We seek the pressure at which Ge2PbC (P3m1) has a lattice parameter c of 8.27 Å, within 0.01 Å. The answer comes from r2SCAN+rVV10 calculations in VASP 6.6.1. We can compute results at 0, 2, 4 and 6 GPa, and at no other setting.

The search begins at 0 GPa, with a result of 8.53 Å. The value so far is too high. It is known that pressure usually shortens the lattice parameters. The next run therefore used 4 GPa and gave 8.34 Å. A straight line through the last two runs reaches the target at about 5.5 GPa. The nearest available setting is 6 GPa. It gives 8.27 Å. The target of 8.27 Å is reached at 6 GPa, with 8.27 Å.